This part concerns NiCu (WC type). Using SevenNet-0 calculations in SevenNet 0.13.0, I search for the share of Cu replaced by Co at which its lattice parameter c is 4.125 Å, give or take 0.001 Å. My runs are restricted to 0, 5.56, 8.33 and 12.5 %.

My first calculation was at 12.5 %. The result is 4.107 Å.

First run: extreme setting, value too low. Remaining settings lie on one side. Run at 5.56 % gives 4.125 Å.

This is within the tolerance, so I stopped the search after two runs.